**Screening of crystals of space group Fm-3m that contain oxygen for a specified lattice parameter a**

Using PET-MAD-S 1.6 in UPET, we calculated the lattice parameter a for one candidate at a time in order to find which of 11 crystals of space group Fm-3m that contain oxygen reaches 8.12 Å within 0.02 Å. For each candidate the mean atomic mass is already available, and the values are listed below.

| candidate | mean atomic mass (u) |
|---|---|
| Ba2TiSnO6 | 53.7 |
| SrCaSn2O6 | 46.1 |
| Sr2NbAlO6 | 39.1 |
| NaLaHf2O6 | 61.5 |
| Ca2MgWO6 | 38.4 |
| Sr2VAlO6 | 34.9 |
| Ba2ZnWO6 | 62.0 |
| Sr2TaAlO6 | 47.9 |
| Sr2TiNbO6 | 41.2 |
| BaTi2PbO6 | 53.6 |
| TaAuPb2O6 | 88.8 |

In previous work on crystals of space group Fm-3m that contain oxygen, crystals with a higher mean atomic mass were found for the most part to have a larger lattice parameter a. This observation informed the order in which candidates were examined.

The initial candidate was TaAuPb2O6, whose lattice parameter a came out at 8.22 Å. With the result above the target, the search moved to NaLaHf2O6, whose mean atomic mass is lower at 61.5 u, and obtained 8.17 Å. Since the value was too high, Ba2TiSnO6 was calculated next, its mean atomic mass of 53.7 u being lower. The result was 8.13 Å. This crystal thus satisfies the target of 8.12 Å and concludes the search.